I looked for the share of Zr replaced by Sc that gives ZrN (rock salt) a bulk modulus of 208 GPa, allowing 2 GPa either way. The calculations use PET-OMAD-S in UPET. The available runs cover 0, 25, 50, 75 and 100 % and nothing in between.

The run at 100 % comes out at 192 GPa. My first run used a setting at one end of the available range, and the value came out too low. That left only the settings on one side. I ran 75 % next, and it gave 207 GPa. That is close enough, so no further runs were needed.